Among 10 crystals with the half-Heusler structure, a crystal with a maximum atomic spin moment of 1.888 μB, within 0.100 μB, was sought. Candidates were calculated one after another using PBEsol in FLEUR. Earlier calculations had already given density of states near the Fermi level for every candidate. These values are listed below.

```
candidate  DOS within 0.2 eV of the Fermi level (states/eV per atom)
MnNiSb                                                           0.2
VNiP                                                             0.9
ErAuSn                                                           6.1
CoNiSi                                                           1.6
MnPtSb                                                           0.3
VWSi                                                             0.9
MnIrSb                                                           0.4
VPtSi                                                            0.8
MnPdSb                                                           0.3
TiVSi                                                            1.1
```

The choice was guided by earlier results for crystals with the half-Heusler structure: in most of them, a higher density of states near the Fermi level came with a smaller maximum atomic spin moment.

The first calculation, for MnPtSb, gave 3.744 μB. The result was above the target, so the next candidate had a higher density of states near the Fermi level. This was CoNiSi (1.6 states/eV per atom), which gave 1.062 μB. A straight line through the last two results put the target at a density of states near the Fermi level of about 1.2 states/eV per atom. Of the remaining candidates, TiVSi came nearest, with 1.1 states/eV per atom, and it gave 1.957 μB. With a result within the tolerance around the target of 1.888 μB, this crystal was taken as the match after three runs.